Tuning the uniaxial stress of W5Mo2N7 (P-6m2) by changing the strain along [0001] under uniaxial stress

In this example, the question is at which strain along [0001] under uniaxial stress the uniaxial stress of W5Mo2N7 (P-6m2) reaches -11.87 GPa, within 1.00 GPa. To answer it, we run calculations with PBEsol in VASP 6.6.1. In this tutorial, the only settings we can run are -2, -1, +1 and +2 %.

The first calculation, at +1 %, gives 5.49 GPa. So far the value is too high. Since more stretching needs more tensile stress, the next setting should lie on the side this points to, so we try -1 %. It gives -5.43 GPa. Using a straight line through the two latest results, the estimate is about -2.2 %. The closest setting we can use is -2 %, and it yields -11.59 GPa. This result is close enough to the target of -11.87 GPa, and the search stops here after three runs.

Below, each run from the steps above appears once, in the same order as in the text.

```
strain (%)	uniaxial stress (GPa)
1	5.49
-1	-5.43
-2	-11.59
```